This workflow searches for the pressure that brings the lattice parameter a of TiO2 (I4_1/amd) to 3.780 Å (tolerance 0.001 Å). Each run is a PBE calculation in SIESTA 5.4.2. Only the settings 0, 3, 6, 9 and 12 GPa are available for runs in this workflow.

We start at 0 GPa, which gives 3.804 Å. Because pressure usually shortens the lattice parameters and the current value is too high, the workflow selects 3 GPa as the next setting. It returns 3.795 Å. A linear estimate from the last two results puts the target at roughly 8.0 GPa, so the next run is at 9 GPa. It gives 3.780 Å. With this value inside the tolerance, the workflow finishes.